## Locating a desired formation energy among crystals of space group Fmmm

Using HSE06 in the unnamed plane-wave code, the formation energy was computed candidate by candidate to find, among 13 crystals of space group Fmmm, one at −1.0062 eV/atom within 0.0400 eV/atom.

The table below gives the known mean atomic mass of each candidate.

<table>
<tr><th>candidate</th><th>mean atomic mass (u)</th></tr>
<tr><td>TiMoSi</td><td>57</td></tr>
<tr><td>ZrTaSi</td><td>100</td></tr>
<tr><td>In3Ru2Pb</td><td>126</td></tr>
<tr><td>ZrMoSi</td><td>72</td></tr>
<tr><td>InRu2Pb3</td><td>156</td></tr>
<tr><td>TaNbSi</td><td>101</td></tr>
<tr><td>Mn3CuO4</td><td>37</td></tr>
<tr><td>Ni3CuO4</td><td>38</td></tr>
<tr><td>HfMoSi</td><td>101</td></tr>
<tr><td>NiCu3O4</td><td>39</td></tr>
<tr><td>TaMoSi</td><td>102</td></tr>
<tr><td>NbMoSi</td><td>72</td></tr>
<tr><td>HfTaSi</td><td>129</td></tr>
</table>

Among crystals of space group Fmmm, a higher mean atomic mass had mostly gone with a higher formation energy in earlier results, and this was used to select the next candidate.

1. The search started with NbMoSi and obtained −0.4769 eV/atom.
2. To lower the result, we selected Mn3CuO4, whose mean atomic mass of 37 u was lower, and obtained −1.3239 eV/atom.
3. A straight line through the last two results placed the target at a mean atomic mass of about 50 u. Of the remaining candidates, TiMoSi came closest, with 57 u, and gave −0.5767 eV/atom.
4. A linear estimate based on the last two results gave a mean atomic mass of about 46 u. The candidate NiCu3O4, with 39 u, was closest and resulted in −0.8436 eV/atom.
5. The result exceeded the target, so a candidate with a lower mean atomic mass was calculated next. For Ni3CuO4, with 38 u, the result was −1.0042 eV/atom.

This value fell within the tolerance, so the crystal was accepted and the search was concluded.